Problem: at which strain along [110] under uniaxial stress does the Fermi velocity of Ta2RuW (P4/mmm) reach 3.96 ×10⁵ m/s, within 0.02 ×10⁵ m/s? We answer this with PBEsol calculations in the unnamed plane-wave code. Calculations are available only at the following settings: -3, -1.5, 0, +1.5 and +3 %.

We begin at +1.5 % and obtain 3.67 ×10⁵ m/s.
One run cannot show whether to increase or decrease the setting, and the value is too low. At +3 % we obtain 3.51 ×10⁵ m/s.
Drawing a straight line through the last two points gives an estimate of about -1.2 %. We run the nearest setting, -1.5 %, and get 3.87 ×10⁵ m/s.
Next, a straight line through the two latest points suggests about -2.6 %. The nearest available choice, -3 %, yields 3.96 ×10⁵ m/s.
With 3.96 ×10⁵ m/s at -3 %, the target is met. In total, four runs were needed.